At which volume per atom does the band gap of CaSe (CsCl type) reach 1.27 eV? A deviation of 0.01 eV is allowed. The runs use r2SCAN in the unnamed code. The settings at which a calculation may be performed are restricted to 23.29, 24.011, 24.731 and 25.451 Å³.

Start at 24.011 Å³. The result is 1.23 eV. The value is below the target. The direction is not yet known. A second run at 24.731 Å³ gives 1.27 eV. The value is close enough to the target. No further runs are needed.